The aim is to identify, among 9 cadmium-doped crystals, a crystal whose substitution energy is 1.02 eV within 0.10 eV. Calculations with PET-OMat-S in UPET are performed on one candidate at a time. The table below lists the distance to the site's neighbours of every candidate, taken from earlier calculations.

```
candidate  crystal structure                      defect  mean distance to neighbours (Å)
LiAg2                  P-3m1  Cd-doped, cell of 27 atoms                             2.89
Au2P3                   C2/m  Cd-doped, cell of 30 atoms                             2.51
Cu3Ag3Au2               P4mm  Cd-doped, cell of 32 atoms                             2.81
GaInP2                 P-4m2  Cd-doped, cell of 32 atoms                             2.55
AlCu3                 P4/mmm  Cd-doped, cell of 32 atoms                             2.68
Cu3AuSn4                C2/m  Cd-doped, cell of 32 atoms                             2.90
Ga3InN4                 P3m1  Cd-doped, cell of 32 atoms                             2.20
GaInSb2                 P3m1  Cd-doped, cell of 36 atoms                             2.80
SrTiO3                I4/mcm  Cd-doped, cell of 40 atoms                             2.17
```

For cadmium-doped crystals, the substitution energy has been found in most cases to decrease as the distance to the site's neighbours increases, which informs the selection of the next candidate.

The initial candidate, Cd-doped SrTiO3, gives a value of 9.76 eV.

As the result is too high, Cd-doped Cu3AuSn4 is chosen next, its distance to the site's neighbours of 2.90 Å being larger. It produces 0.97 eV.

This crystal is therefore the one sought, and the search concludes.